For ZnO (wurtzite), the question is which biaxial strain in the (10-10) plane gives a mean nearest-neighbour distance of 1.971 Å, with a tolerance of 0.001 Å. The runs use Tersoff in LAMMPS 22 Jul 2025. Calculations are available only at -2.4, -1.2, 0, +1.2 and +2.4 %.

The first run, at +2.4 %, gives 1.975 Å.

So far the value is too high. It is known that stretching a crystal usually moves its atoms apart, and this points to 0 % as the next setting. The calculation there gives 1.971 Å. Since the value is now within the tolerance, no further runs are needed. The search took two runs in all.